The task is to find the share of Zn replaced by Cd at which the volume per atom of ZnTe (wurtzite) reaches 35.2 Å³, within 0.3 Å³. r2SCAN calculations in the unnamed plane-wave code provide the answer. The available runs cover 0, 16.7, 66.7, 83.3 and 100 % and no settings in between.

A first calculation at 66.7 % returns 32.9 Å³.

With the value too low and only one run done, we test 0 % to find the direction. It returns 28.6 Å³.

The last step goes the wrong way, so the next run moves to the other side, 100 %. It gives 35.3 Å³.

This is close enough to 35.2 Å³ to meet the tolerance, so no further runs follow.